Which of 10 crystals that contain strontium has a transverse speed of sound of 3.23 km/s, within 0.03 km/s? I calculated the transverse speed of sound for one candidate at a time, using PBE in Quantum ESPRESSO.

For each candidate, the mean nearest-neighbour distance is known from previous calculations:

| candidate | structure | mean nearest-neighbour distance (Å) |
|---|---|---|
| Sr4SeO3 | Pm-3m | 2.7897 |
| BaSrTeO | P4/mmm | 3.0973 |
| BaSrSeO | P4/mmm | 2.9585 |
| BaSrSO | P4/mmm | 2.8910 |
| SrSi2 | P4_332 | 2.6878 |
| SrSi2 | CdI2 type | 2.6792 |
| Sr2SeS | P4/mmm | 3.0903 |
| Sr6BiSbN2 | Fm-3m | 2.8297 |
| SrMoGeO6 | P312 | 1.9933 |
| SrHf2PbO6 | P4/mmm | 2.2458 |

Among crystals that contain strontium, a larger mean nearest-neighbour distance has mostly gone with a lower transverse speed of sound in earlier results. That guided the choice here.

I started with SrSi2 (P4_332). Its transverse speed of sound comes out as 2.97 km/s.

That is too low, so the next candidate has a smaller mean nearest-neighbour distance: SrHf2PbO6, at 2.2458 Å. It gives 3.25 km/s.

This crystal is the one being sought, so the search ends after two runs.